### Search among crystals that contain aluminium for a crystal with the wanted formation energy

Candidates come from a set of 13 crystals that contain aluminium, and MS1 calculations in VASP give the formation energy of each in turn until one reaches −0.306 eV/atom, within 0.040 eV/atom. For each candidate, earlier calculations supply the mean nearest-neighbour distance, shown in the table that follows.

| candidate | structure | mean nearest-neighbour distance (Å) |
|---|---|---|
| TiAl | P4/mmm | 2.8169 |
| AlMo | Cmmm | 2.6905 |
| TaAl | Cmmm | 2.8014 |
| Al2CuIr | Heusler | 2.5819 |
| Al2RhIr | Heusler | 2.5824 |
| Al2PtIr | Heusler | 2.6183 |
| Al2TeS2 | I4_1md | 2.3438 |
| Al3Rh2Ru | P4/mmm | 2.5616 |
| NbAl | Cmmm | 2.8143 |
| Al5W | R-3c | 2.7170 |
| Ti2AlMo | P4/mmm | 2.7345 |
| Al3Ni2Ru | P4/mmm | 2.5104 |
| Al5Mo | R-3c | 2.7187 |

Among crystals that contain aluminium, a larger mean nearest-neighbour distance mostly goes with a higher formation energy, according to earlier results. The search uses this to choose among the candidates. A calculation on TaAl opens the search and returns −0.233 eV/atom. The result lies above the target. We move to a smaller mean nearest-neighbour distance and take Ti2AlMo (2.7345 Å), which yields −0.346 eV/atom. That identifies the crystal in question, which ends the search after two runs.